At which pressure does the minimum optical phonon frequency of TiCoSb (half-Heusler) reach 247 cm⁻¹, within 1 cm⁻¹? We answer this with r2SCAN calculations in VASP. Runs can be carried out only at 0, 2, 4 and 8 GPa, with no intermediate settings.

Starting from 0 GPa, the calculation gives 237 cm⁻¹. The opening run at the edge of the range produced a value that is too low. With one side excluded, the search continues at 4 GPa, which yields 247 cm⁻¹. No further adjustment is required, as this result meets the tolerance.